The question here is which biaxial strain in the (0001) plane brings the density of HgZnTe2 (R3m) to 6.453 g/cm³, within 0.020 g/cm³. We answer it with PBE calculations in VASP. Runs are possible at -2, -1, 0, +1 and +2 %, and at no other settings.

To begin with, a run at 0 % gives 6.539 g/cm³. Physics gives a clear hint here, since stretching a crystal usually lowers its density. As the value so far is too high, the next step is +1 %, which yields 6.452 g/cm³. This is close enough to the target of 6.453 g/cm³, and the search stops. Between the runs, an interpolation puts the exact value of 6.453 g/cm³ at about +0.99 %.